Locating the pressure at which SrFe2As2 (I4/mmm) reaches a target volume per atom

Using VASP 6.6.1 with SCAN, we locate the pressure at which SrFe2As2 (I4/mmm) reaches a volume per atom of 17.11 Å³ to within 0.10 Å³. The available settings are limited to 0, 2.5, 5 and 10 GPa.

The first run, at 0 GPa, gives 17.67 Å³. We know that pressure lowers the volume per atom. As the present value is too high, the search continues with 5 GPa and obtains 16.65 Å³. A linear estimate from the last two runs places the target near 2.7 GPa. We run the closest available setting, 2.5 GPa, and obtain 17.15 Å³. This lies within the tolerance of the target, and the search ends here.